This section finds the share of Ge replaced by C giving SiGe (zinc blende) a lattice parameter a of 4.3546 Å, within 0.0600 Å, using PBE calculations in VASP. The permitted settings are 0, 25, 75 and 100 %. No other values can be requested.

Starting value: 5.2832 Å at 25 %.

The value is above the target, and the direction of change is not yet known. A second run at 0 % gives 5.5975 Å.

Fitting a straight line to the last two results puts the target near 99 %. The run at 100 %, the closest available setting, gives 4.3794 Å.

This is within the tolerance, and the search ends.